The question was at which share of I replaced by Cl the density of Cs2SnI6 (Fm-3m) reaches 3.423 g/cm³, within 0.060 g/cm³. I answered it with PET-OMat-S calculations in UPET 0.3.1. The setup allows runs at 0, 33.3, 50, 83.3 and 100 %, but not at any other setting.

At 33.3 %, the first result was 3.955 g/cm³. Too high, but with only one run I couldn't tell which way to move. A second run at 50 % gave 3.761 g/cm³.

From a linear estimate through the last two runs, the target should be at about 79 %. At 83.3 %, the nearest available setting, the result was 3.398 g/cm³. With that, the target of 3.423 g/cm³ is met within the tolerance, and the search is done.

For reference, here are all of these runs in a table, in the order they were done.

\begin{tabular}{lr}
\hline
share replaced (\%) & density (g/cm³) \\
\hline
33.3 & 3.955 \\
50 & 3.761 \\
83.3 & 3.398 \\
\hline
\end{tabular}